**Li2CuAgS2 (P-6m2): setting density by pressure**

This search looks for the pressure at which the density of Li2CuAgS2 (P-6m2) comes to 4.9 g/cm³, to within 0.1 g/cm³. LDA calculations, run in GPAW 26.7.0. The available settings are 0, 4, 8 and 12 GPa, and no others can be run.

Run 1: 0 GPa, result 4.6 g/cm³.

As pressure raises the density, a value that is too low calls for a step toward 8 GPa. That run gives 5.2 g/cm³.

The last two runs put the target at about 4.0 GPa on a straight line. The closest setting, 4 GPa, gives 4.9 g/cm³.

Close enough to the target of 4.9 g/cm³. Search finished.